Candidates among films with (010) faces with a prescribed ionisation energy

Which of 9 films with (010) faces has an ionisation energy of 6.10 eV, within 0.20 eV? The ionisation energy is calculated for one candidate at a time, with HSEsol in VASP. Relaxation of the crystal structures had been carried out with HSE06 in advance.

Earlier calculations provide the band gap of every candidate. The values are shown below.

```
candidate       crystal structure    film  band gap (eV)
CaAl2O4(010)               P2_1/m   7.5 Å           5.37
InAlN2(010)                Pna2_1  13.3 Å           2.47
NbAlO4(010)              P2_12_12   7.4 Å           3.85
Al4Sb2AsP(010)                 Cm   6.2 Å           0.72
Sr2MgSb2(010)              Cmc2_1   8.8 Å           1.33
Al4GaAsP4(010)                 Cm   7.8 Å           1.95
Ga2O3(010)                   Pbcn  10.0 Å           2.64
KTlO(010)                    C2/m   5.4 Å           1.50
Mg6Se5S(010)                 C2/m   5.7 Å           0.97
```

Earlier results for films with (010) faces show that those with a larger band gap mostly have a higher ionisation energy. This was used to guide the choice of candidates.

For the first candidate, Ga2O3(010), a value of 7.79 eV is found. The last value lies above the target. Moving to a smaller band gap, Al4Sb2AsP(010) (0.72 eV) is calculated, and 5.66 eV is obtained. A straight line through the last two results puts the target at a band gap of about 1.12 eV. Of the remaining candidates, Mg6Se5S(010) comes closest (0.97 eV), and it gives 5.10 eV. For Mg6Se5S(010), the value moves away from the target, which shows that the band gap is not the only factor. The search is continued nonetheless. With the result too low, Al4GaAsP4(010) is taken next, as its band gap of 1.95 eV is larger. It gives 6.12 eV. The target of 6.10 eV is matched within the tolerance by this crystal, and the search was closed after four runs.